# Finding the share of Mo replaced by Fe at which TaMo (Cmmm) reaches a wanted lattice parameter b

We look for the share of Mo replaced by Fe at which TaMo (Cmmm) has a lattice parameter b of 4.493 Å (to within 0.003 Å), using EAM in LAMMPS. Runs can be performed at 0, 6.25, 12.5 and 25 %, but not at any intermediate setting.

A first run at 25 % gives 4.467 Å. Starting from an extreme setting, the first result came out too low. This leaves the settings on one side only, and the next run, with 12.5 %, yields 4.495 Å. That result meets the target of 4.493 Å within the tolerance, and we stop after two runs. An interpolation between runs places exactly 4.493 Å near 13.39 %.